# Screening crystals of space group P1 by band gap

Which of 9 crystals of space group P1 comes to a band gap of 2.599 eV, give or take 0.200 eV? To find out, HSE06 calculations in VASP are run for one candidate at a time. Structural relaxation was done separately, with PBEsol, prior to the calculations reported here. The mean atomic mass of every candidate is already known and is listed below.

```
candidate       mean atomic mass (u)
MgAg2SiS4                         50
ZrTiSi2O8                         27
Cd10Hg2Te10SeS                   121
Zr3HfSe8                          90
K8TiPbO8                          39
Sn6TeSe3S4                        86
MgGa2Te3Se                        89
CsAlSiO4                          36
Al2Ga3InSb3As3                    81
```

Earlier results for crystals of space group P1 point to a tendency for the band gap to be smaller when the mean atomic mass is higher, and the search makes use of this.

The crystal CsAlSiO4 comes first, and its band gap turns out to be 5.735 eV. That is too high, so a crystal with a higher mean atomic mass is chosen next: Al2Ga3InSb3As3, whose mean atomic mass is 81 u. It gives 0.692 eV. Since the result lies below the target, the next candidate should have a lower mean atomic mass. The crystal MgAg2SiS4, with 50 u, gives 2.459 eV. This meets the target of 2.599 eV within the tolerance, so this crystal is the match, after three runs.